### Mean nearest-neighbour distance of CoAs (Pnma) as a function of biaxial strain in the (001) plane, and where it meets the target

The question here is at which biaxial strain in the (001) plane the mean nearest-neighbour distance of CoAs (Pnma) reaches 2.3083 Å, within 0.0008 Å. I answered it with PBE calculations in VASP 6.6.1. I should say that runs are possible at -3, -1.5, 0, +1.5 and +3 % and at nothing in between.

The first run was at 0 %, with a result of 2.3133 Å.

Up to now the value is too high. It is known that stretching a crystal usually moves its atoms apart. Following that, the search moves on to -1.5 %, where the result is 2.3088 Å. That meets the target within the tolerance, so there was no need to go further. In all, the search used two runs.